VMoTe4 (P-6m2): mean nearest-neighbour distance against biaxial strain in the (0001) plane

For VMoTe4 (P-6m2), the biaxial strain in the (0001) plane is adjusted until the calculated mean nearest-neighbour distance lies within 0.001 Å of 2.725 Å. All runs use rev-vdW-DF2 in VASP. Runs can be performed at -1.5, -0.75, 0, +0.75 and +1.5 %, and at no other setting.

A first calculation at 0 % returns 2.716 Å. The current result is too low, and stretching a crystal usually moves its atoms apart. The search therefore moves to +1.5 %. Result: 2.727 Å. Since the target is bracketed by the runs at 0 % and +1.5 %, an intermediate setting, +0.75 %, is tried next. It gives 2.721 Å. The target 2.725 Å is bracketed by the results for the adjacent settings +0.75 % and +1.5 %, and neither result is within the tolerance. Of the two, +1.5 % comes closer, at 2.727 Å. Interpolating linearly, the target would be reached near +1.25 %.